Out of 12 crystals of space group I4/mmm, one with a volume per atom of 19.0 Å³ is sought, within 0.6 Å³. Each candidate is calculated in turn with PBE in GPAW 26.7.0. The mean atomic mass is already known for every candidate:

| candidate | mean atomic mass (u) |
|---|---|
| HfNi2Si2 | 70.4 |
| Cs2AgF4 | 64.2 |
| ScAg2 | 86.9 |
| CaSe2 | 66.0 |
| Ga2Fe9Si | 55.8 |
| Ag3W | 126.9 |
| CaNi2Si2 | 42.7 |
| CaCo2P2 | 44.0 |
| Y2InSn5 | 110.8 |
| AlFe2Mo | 58.7 |
| Cd2PbF6 | 60.7 |
| Zr3TiH8 | 27.5 |

In crystals of space group I4/mmm, as earlier results show, the volume per atom mostly rises with the mean atomic mass: a higher mean atomic mass goes with a larger volume per atom. This guides the search. AlFe2Mo is calculated first. The result is 12.7 Å³. That is too low, so the next candidate has a higher mean atomic mass: HfNi2Si2, with 70.4 u. It gives 13.7 Å³. Since the value is too low, ScAg2 is chosen next for its higher mean atomic mass, 86.9 u. It gives 19.0 Å³. That matches the target of 19.0 Å³, so this is the crystal sought. The search stops here.